At which biaxial strain in its plane does the mean nearest-neighbour distance of Mo2Te3S (single layer) reach 2.585 Å, within 0.002 Å? This is answered here by calculations with r2SCAN in VASP. The runs were limited to 0, +1.2, +2.4 and +4.8 %, and any answer has to be chosen from among these settings.

Run one is made at 0 %. It gives 2.567 Å. Because stretching a crystal usually moves its atoms apart, a result that is too low tells us which side to search on. The next run uses +2.4 % and gives 2.584 Å. The value is within the tolerance, which completes the search after two runs.